Using r2SCAN in VASP 6.6.1, we look for the biaxial strain in the (100) plane that brings the mean nearest-neighbour distance of B3As2P (Imm2) to 2.0186 Å, within 0.0020 Å. The answer has to come from a fixed set of settings, because runs are possible only at 0, +0.8, +1.6 and +2.4 %.

The first run, at 0 %, gives 1.9964 Å.

So far the result is too low. We know that stretching a crystal usually moves its atoms apart. This points us to +0.8 %, and the run there gives 2.0055 Å.

The last two runs, joined by a straight line, put the target at about +1.95 %. We take +1.6 % as the nearest setting and find 2.0147 Å.

The value approaches the target but does not reach it. At +2.4 %, further along, we get 2.0240 Å.

The search ends without a match. Between the neighbouring settings +1.6 % and +2.4 % the result crosses 2.0186 Å, yet both miss the tolerance. +1.6 % gives the nearest value, 2.0147 Å, and the crossing lies at about +1.94 % by linear interpolation.